# Picking out one of the crystals that contain boron by its effective electron mass

The question is which of 9 crystals that contain boron has an effective electron mass of 0.287 mₑ, within 0.010 mₑ. We calculate the effective electron mass with PBE in CP2K 2026.2, one candidate at a time.

So before starting, here is the minimum direct gap of each candidate, as found in earlier calculations.

| candidate | minimum direct gap (eV) |
|---|---|
| TaBC2 (P6_3mc) | 0.369 |
| Ga2BP3 (Cc) | 1.595 |
| YBO3 (cubic perovskite) | 3.296 |
| Sc2InBN4 (Cm) | 0.724 |
| BN (zinc blende) | 8.737 |
| Sc4Ga3BN8 (Pm) | 2.313 |
| AlBN2 (R3m) | 4.040 |
| B3PN2 (Imm2) | 0.821 |
| GaInBN3 (P3m1) | 0.676 |

The choice is guided by earlier results for crystals that contain boron, in which a larger minimum direct gap mostly came with a larger effective electron mass. First we calculate AlBN2. The result is 0.425 mₑ. Too high. We go to a smaller minimum direct gap and take B3PN2, whose minimum direct gap is 0.821 eV. That gives 0.330 mₑ. The result is above the target, so we pick a crystal with a smaller minimum direct gap, namely TaBC2 at 0.369 eV, and get 0.095 mₑ. The value is below the target, so we move to Sc2InBN4, with its larger minimum direct gap of 0.724 eV. It gives 0.284 mₑ. So this crystal is the match, and the search ends after four runs.